## Finding the right density among crystals of space group R3m that contain arsenic

The goal was to find, among 11 crystals of space group R3m that contain arsenic, a crystal with a density of 5.374 g/cm³, give or take 0.100 g/cm³. Candidates were calculated one by one with r2SCAN+rVV10 in the unnamed plane-wave code.

The mean atomic mass was already known for every candidate, as the table below lists.

<table>
<tr><th>candidate</th><th>mean atomic mass (u)</th></tr>
<tr><td>As4Te3S3</td><td>77.87</td></tr>
<tr><td>GePbAs2</td><td>107.42</td></tr>
<tr><td>AlInBiAs</td><td>106.43</td></tr>
<tr><td>Al3GaAs2P2</td><td>45.31</td></tr>
<tr><td>Al4SbAsP2</td><td>45.82</td></tr>
<tr><td>Ga3B2As5</td><td>60.54</td></tr>
<tr><td>Zn2AsBr</td><td>71.40</td></tr>
<tr><td>SiPbAs2</td><td>96.28</td></tr>
<tr><td>Al2AsP</td><td>39.96</td></tr>
<tr><td>Al5As3P2</td><td>42.16</td></tr>
<tr><td>SnPbAs2</td><td>118.94</td></tr>
</table>

For crystals of space group R3m that contain arsenic, earlier results suggested that a higher mean atomic mass usually meant a higher density, so the search followed that lead.

The first candidate was GePbAs2, with a density of 5.891 g/cm³. Too high, and the search moved to a lower mean atomic mass, choosing SiPbAs2 (96.28 u), which gave 5.517 g/cm³. That was too high, so the next candidate had a lower mean atomic mass: Zn2AsBr, with 71.40 u. It gave 4.784 g/cm³. Too low, and the search moved to a higher mean atomic mass, choosing As4Te3S3 (77.87 u), which gave 5.367 g/cm³. The match was close enough to 5.374 g/cm³, and the search among the crystals ended with this one.